Among 10 crystals that contain aluminium, one is sought whose c-axis Drude plasma energy lies within 0.10 eV of 6.16 eV. Each candidate is calculated in turn with PBE in VASP 6.6.1.

Values of Fermi velocity from earlier calculations are given for all candidates in the table below.

| candidate | mean Fermi velocity (×10⁵ m/s) |
|---|---|
| AlCuMo2 (P4/mmm) | 5.6 |
| TiAl2Ag (R3m) | 2.9 |
| TiAlCoAg (P4mm) | 2.9 |
| TiAlCoCu (P4mm) | 2.8 |
| TaAlCoCu (P4mm) | 3.5 |
| ZrAl2 (P6/mmm) | 6.2 |
| AlCoNiPt (P4mm) | 2.2 |
| Al3Cu (P4/mmm) | 11.1 |
| TiAl2Rh (P4/mmm) | 3.6 |
| AlNiPt (P3m1) | 4.5 |

For crystals that contain aluminium, previous results show that the c-axis Drude plasma energy is mostly higher where the Fermi velocity is higher. The next candidate is chosen with this in mind. Candidate 1: ZrAl2. Result: 6.58 eV. The result exceeds the target. The next candidate therefore has a lower Fermi velocity: AlNiPt (4.5 ×10⁵ m/s), which gives 4.42 eV. Joining the two latest results by a straight line places the target near a Fermi velocity of 5.9 ×10⁵ m/s. AlCuMo2, with 5.6 ×10⁵ m/s, is the nearest remaining candidate and yields 4.64 eV. After three runs, the search was stopped. The selection rule, applied to the data collected, places the required Fermi velocity between 5.6 ×10⁵ m/s and 6.2 ×10⁵ m/s. No untried candidate lies within these bounds. Nearest result: ZrAl2, with 6.58 eV.